So here's the problem: for NbCrO4 (I-4m2), what biaxial strain in the (001) plane gives a density of 4.43 g/cm³, to within 0.01 g/cm³? We'll work it out with PET-OMat-S calculations in UPET. Runs exist for 0, +1, +2 and +3 %. Those are the only settings we can pick from.

Starting at 0 %, the result is 4.58 g/cm³. The current value is too high. It is known that stretching a crystal usually lowers its density. Following that, the next setting is +2 %, with a result of 4.48 g/cm³. Using a straight line through the two latest runs, we'd expect the target at about +3.0 %. We run the nearest setting, +3 %, and get 4.43 g/cm³. This is close enough to the target of 4.43 g/cm³, and we can stop.

Here are all the runs described above, in the order they were made.

| strain (%) | density (g/cm³) |
|---|---|
| 0 | 4.58 |
| 2 | 4.48 |
| 3 | 4.43 |